Using SIESTA 5.4.2 and vdW-DF-cx, we sought the biaxial strain in the (0001) plane at which the minimum direct gap of KBrO3 (R3m) comes to 3.029 eV, with a tolerance of 0.010 eV. Runs are available only at 0, +1.2, +2.4 and +3.6 %.

At 0 %, the starting value is 2.998 eV. Since the first run was already at an end of the range and came out too low, all remaining settings lie on one side. +1.2 % is next and gives 3.055 eV. Between the neighbouring settings 0 % and +1.2 % the result passes 3.029 eV, but neither lies within tolerance. The best available is +1.2 %, giving 3.055 eV. A linear estimate places the target at about +0.7 %.